The target is a volume per atom of 16.966 Å³ for SmClO (P4/nmm), within 0.030 Å³. To find the biaxial strain in the (110) plane that gives it, runs with PBEsol in the unnamed code were made. For this search, the permitted settings are -0.8, 0, +0.8 and +1.6 % and no others.

At 0 %, the first run gives 17.159 Å³.

Because stretching a crystal usually gives it more volume, a value that is too high calls for a move toward −0.8 %. The run there gives 16.977 Å³.

The target of 16.966 Å³ is met within the tolerance, and no further runs are needed.